The question is at which biaxial strain in the (0001) plane the density of Ag3AsO3 (R3c) reaches 7.496 g/cm³, within 0.009 g/cm³. I answered it with MACE-MPA-0+D3(BJ) calculations in MACE. Calculations can only be done at -0.75, 0, +0.75 and +1.5 %.

I started at 0 %, which gives 7.623 g/cm³. So far the value is too high. The next setting follows from the fact that stretching a crystal usually lowers its density, which points to +1.5 %. Its result is 7.497 g/cm³. The value is acceptably close to 7.496 g/cm³, so no further runs are needed.